Which strain along [0001] under uniaxial stress gives MgCd5S6 (P31m) a band gap of 1.94 eV? The tolerance is 0.01 eV. Runs with r2SCAN in GPAW 26.7.0 settle this. The permitted settings are 0, +1, +2 and +3 %. Runs at other settings are not possible.

Starting at +2 % gives a value of 1.87 eV. The target is higher. With one run only, the way to go is unclear. The next run is at 0 %. It gives 1.95 eV.

The result matches the target of 1.94 eV within the tolerance. The search stops after two runs. Interpolating between the runs gives about +0.25 % for exactly 1.94 eV.